### Selection from crystals that contain scandium by longitudinal speed of sound

For 9 crystals that contain scandium, the aim was to find one with a longitudinal speed of sound of 6.95 km/s, within 0.20 km/s. The longitudinal speed of sound was obtained one candidate at a time, with RPBE in SIESTA 5.4.2.

The mean atomic mass is already known for every candidate and is listed below:

| candidate | structure | mean atomic mass (u) |
|---|---|---|
| Sc3AlO6 | R3 | 25.78 |
| ScAlO3 | R3c | 23.99 |
| Sc3GaC | Pm-3m | 43.32 |
| ScPt | CsCl type | 120.02 |
| Y2ScInN4 | P2/m | 49.20 |
| Sc3InN4 | P4/mmm | 38.21 |
| LaSc3O6 | R3 | 36.98 |
| Lu2Mg9Sc | P-3m1 | 51.14 |
| ScCd | CsCl type | 78.68 |

For crystals that contain scandium, a higher mean atomic mass has been found in earlier results to go mostly with a lower longitudinal speed of sound. The choice was guided by this. First, Sc3GaC was calculated, with a result of 7.24 km/s. The result exceeded the target, and Lu2Mg9Sc, whose mean atomic mass was 51.14 u, was chosen for its higher mean atomic mass. It gave 4.22 km/s. By a linear estimate through the last two results, the target lies at a mean atomic mass of about 44.07 u. Among the remaining candidates, Y2ScInN4 is closest, at 49.20 u, and gave 6.94 km/s. The target of 6.95 km/s is met within the tolerance, so this crystal is the one that was sought.